We're looking among 10 crystals of three elements for one with a maximum atomic spin moment of 1.91 μB, give or take 0.20 μB. Each candidate is calculated with PBE+U in VASP 6.6.1, one after the other. So before starting, here is the volume per atom of each candidate, as found in earlier calculations.

```
candidate           volume per atom (Å³)
Gd2Fe17C3 (R-3m)                   12.27
ZrNiO3 (R-3)                       11.70
Sr5Cr3O10 (I4/mmm)                 13.92
Gd9In14Co7 (Fm-3m)                 22.60
Na2Mn5O10 (P-1)                    12.85
EuAg3Pd2 (P6_322)                  19.35
GdAlAu2 (Pnma)                     20.47
Gd2Al7Ga3 (P6_322)                 19.01
Ba2Ni3F10 (C2/m)                   13.79
LaMnF7 (P2_1)                      15.68
```

Earlier results for crystals of three elements show that those with a larger volume per atom mostly have a larger maximum atomic spin moment. That gives us a way to choose the next candidate.

We start with Gd2Al7Ga3, and its maximum atomic spin moment comes out at 6.96 μB. Since that's too high, we look for a smaller volume per atom. For ZrNiO3 the volume per atom is 11.70 Å³, and the result is 1.79 μB. So this crystal is the match, and the search ends after two runs.